For CsCl (CsCl type), the pressure required for a mean nearest-neighbour distance of 3.36 Å within 0.01 Å is located by successive r2SCAN runs in GPAW. Calculations are available only at the following settings: 0, 1.5, 3, 4.5 and 6 GPa.

The search starts at 3 GPa, giving 3.44 Å. It is known that pressure usually brings the atoms closer together. As the value so far is too high, the search moves to 4.5 GPa, which gives 3.39 Å.

A linear fit to the two most recent results places the target near 5.4 GPa. At 6 GPa, the nearest setting available, the result is 3.36 Å. This lies within the tolerance, and the search ends.

The complete run sequence, in order of execution, is given below.

| pressure (GPa) | mean nearest-neighbour distance (Å) |
|---|---|
| 3 | 3.44 |
| 4.5 | 3.39 |
| 6 | 3.36 |